# Finding the biaxial strain in the (100) plane that gives Co2AuSn (P4/mmm) a chosen maximum lasting d-shell moment

The aim is to find the biaxial strain in the (100) plane at which Co2AuSn (P4/mmm) has a maximum lasting d-shell moment of 0.556 μB, within 0.001 μB. The runs were made with PBEsol+DMFT in w2dynamics. Structural relaxation had been done earlier, with PBEsol. The DMFT results are for the paramagnetic state at 600 K. The choice is limited to -2, -1, 0, +1 and +2 %, since these are the only settings at which runs can be made.

The first run, at 0 %, gives 0.559 μB. With the result too high and only one point so far, a second run at +2 % is needed. It yields 0.702 μB. The value moved away from the target, so the search turns to −2 %, on the other side, which gives 0.546 μB. The target falls between the values at −2 % and 0 %. A run at −1 %, between the two, gives 0.556 μB. The target, 0.556 μB, is reached within the tolerance, so the search ends.

All runs from the preceding steps appear in the table below, kept in the order in which they were made.

| strain (%) | max. lasting moment of a d shell (μB) |
|---|---|
| 0 | 0.559 |
| 2 | 0.702 |
| −2 | 0.546 |
| −1 | 0.556 |